Among 11 crystals that contain mercury, which one has a band gap of 0.92 eV, within 0.04 eV? Calculations with mBJ in VASP check one candidate at a time. The structures come from an earlier relaxation with PBE. The table below gives the known mean atomic mass of each candidate.

\begin{tabular}{lrr}
\hline
candidate & structure & mean atomic mass (u) \\
\hline
Hg3SiO5 & P4/nmm & 78.87 \\
ZnHgTeSe & Pmm2 & 118.14 \\
Zn2CdHgSe4 & P3m1 & 94.96 \\
Zn2Hg2TeSe3 & Fmm2 & 112.06 \\
CdHgTeSe & Pmm2 & 129.89 \\
RbHg2BO3F2 & R32 & 64.83 \\
Cd2HgSe3 & Imm2 & 110.39 \\
HgZnTe2 & P-4m2 & 130.29 \\
CdHg4Se4S & Imm2 & 126.27 \\
Cd5HgSe3S3 & Pm & 91.31 \\
Cd5HgTe2SeS3 & Pm & 99.42 \\
\hline
\end{tabular}

The rule for crystals that contain mercury is simple. A higher mean atomic mass mostly comes with a smaller band gap. So mean atomic mass guides the search.

Start with ZnHgTeSe. The result is 0.73 eV. The result is below the target. We pick a crystal with a lower mean atomic mass. This is Cd2HgSe3, at 110.39 u. It gives 1.15 eV. Draw a straight line through the last two results. It meets the target at a mean atomic mass of about 114.63 u. So we try Zn2Hg2TeSe3, whose mean atomic mass is 112.06 u. It gives 0.89 eV. This crystal matches the target. The search ends.